This workflow searches 12 crystals that contain platinum for a maximum zone-centre phonon frequency without LO shift of 706 cm⁻¹, accepting results within 8 cm⁻¹. Each candidate is calculated in turn with rVV10 in the unnamed plane-wave code. Each candidate's volume per atom has already been calculated. The values are summarised in the table below.

| candidate | structure | volume per atom (Å³) |
|---|---|---|
| PtMo3Te8 | Pmm2 | 26.89 |
| HfPtSe4 | P2/m | 24.12 |
| ZrPt3Se4S4 | P2/m | 21.67 |
| PtWTe4 | P2/m | 27.59 |
| PdPtTe4O10 | P-1 | 15.26 |
| NbPt3S8 | P-3m1 | 19.99 |
| PtMoTe4 | P-6m2 | 27.01 |
| PtMoS4 | P-6m2 | 19.34 |
| Pt2SeS3 | P3m1 | 19.77 |
| PtSnSe4 | P-3m1 | 24.24 |
| Pt2TeSe2S | P3m1 | 22.19 |
| Pt3SnSe4S4 | P2/m | 21.65 |

The choice of candidate is guided by earlier results for crystals that contain platinum: in these, the volume per atom and maximum zone-centre phonon frequency without LO shift mostly move in opposite directions, so a larger volume per atom points to a lower maximum zone-centre phonon frequency without LO shift. For the first candidate, NbPt3S8, the result is 328 cm⁻¹. The result lies below the target. We therefore move to a smaller volume per atom and try PdPtTe4O10 (15.26 Å³), which gives 708 cm⁻¹. That matches the target within the tolerance, and the search stops.